The question is: what strain along [001] under uniaxial stress brings the volume per atom of HfTa4C5 (Immm) to 11.352 Å³, to within 0.006 Å³? The calculations use r2SCAN in VASP 6.6.1. The available settings are -1, -0.5, 0, +0.5 and +1 %. Values between them cannot be run.

We start at -0.5 %. The result is 11.335 Å³.

At this point the result is too low. It is known that stretching a crystal usually gives it more volume. Applying this, the next setting is +0.5 %, and the run gives 11.396 Å³.

A straight line through the last two runs reaches the target at about -0.22 %. The nearest available setting is 0 %, and it gives 11.366 Å³.

Here the search stops without success. The closest result is 11.366 Å³, from 0 %. It is one of two neighbouring settings, -0.5 % and 0 %, whose results lie on either side of the target of 11.352 Å³. Neither is within the tolerance. A straight line between these two results meets the target at about -0.23 %.